Search among crystals of space group C2/c for a given minimum direct gap

This search covers 13 crystals of space group C2/c. It seeks a minimum direct gap of 2.713 eV (tolerance 0.100 eV) and calculates it with PBEsol in VASP 6.6.1 for one candidate at a time. Candidates and their mean nearest-neighbour distance, known from earlier calculations:

| candidate | mean nearest-neighbour distance (Å) |
|---|---|
| NiP2 | 2.1785 |
| LaNbS4 | 2.4541 |
| LiTaGeO5 | 1.8292 |
| CaPb2O5 | 2.1070 |
| TaBiO4 | 1.9988 |
| ScCuW2O8 | 1.8949 |
| RbSbO2 | 2.1902 |
| MgGeO3 | 1.8050 |
| ZnSi2SnO6 | 1.7147 |
| Mg2Te3O8 | 1.9347 |
| CaZnSi2O6 | 1.7379 |
| LuTaO4 | 1.9604 |
| KAgSiO3 | 1.8885 |

Among crystals of space group C2/c, a larger mean nearest-neighbour distance has mostly gone with a smaller minimum direct gap in earlier results, and the choice follows this.

Calculated first, ZnSi2SnO6 has a minimum direct gap of 3.263 eV. Above the target. A larger mean nearest-neighbour distance is tried with MgGeO3 (1.8050 Å), which gives 2.734 eV. This crystal is the one looked for, found after two runs.